We ask what shear strain between [001] and [010] brings the Fermi velocity of TiAl2W (Pmmm) to 4.565 ×10⁵ m/s, allowing a deviation of 0.003 ×10⁵ m/s. The answer is sought through calculations with r2SCAN in VASP. At our disposal are runs at the settings 0, +2.25, +4.5 and +6.75 % and at no others, and it is within this set that the answer has to be found.

The first run, at 0 %, gives 4.571 ×10⁵ m/s. The search began at an end of the available settings, where the result proved too high. With every remaining option on the opposite side, the natural next step was +4.5 %, and it produced 4.526 ×10⁵ m/s. The target thus lies between the results at 0 % and +4.5 %, so the next run is made at +2.25 %, between the two. It gives 4.555 ×10⁵ m/s. Although the results for 0 % and +2.25 %, which are neighbours among the available settings, bracket 4.565 ×10⁵ m/s, neither falls within the tolerance, and the search closes without success. The closer result belongs to 0 %, at 4.571 ×10⁵ m/s, and a linear interpolation places the target at roughly +0.8 %.